**Mean nearest-neighbour distance across crystals of space group Pm-3n and choice of a crystal with the wanted value**

Here the question is which of 11 crystals of space group Pm-3n reaches a mean nearest-neighbour distance of 2.37 Å within 0.01 Å, answered by calculating one candidate at a time with LDA in GPAW 26.7.0.

Already available for all candidates is the mean atomic mass, as listed here.

| candidate | mean atomic mass (u) |
|---|---|
| AgMo3 | 98.9 |
| V3Ge | 56.4 |
| Mo3Si | 79.0 |
| V3Si | 45.2 |
| V3Rh | 63.9 |
| V3Sn | 67.9 |
| Nb3Ge | 87.8 |
| Nb3Al | 76.4 |
| Nb3Ga | 87.1 |
| V3Pd | 64.8 |
| Nb3Pt | 118.4 |

Among crystals of space group Pm-3n, a higher mean atomic mass has mostly gone with a larger mean nearest-neighbour distance in earlier results, and the choice of candidates follows this trend.

The first candidate is V3Sn, with a calculated mean nearest-neighbour distance of 2.50 Å.

Too high. A crystal with a lower mean atomic mass is chosen, V3Ge (56.4 u), and gives 2.40 Å.

A linear estimate from the last two results places the target near a mean atomic mass of 53.0 u, so V3Si, at 45.2 u the closest among those left, is calculated next. It yields 2.37 Å.

The search thus ends with this crystal, which meets the target within the tolerance.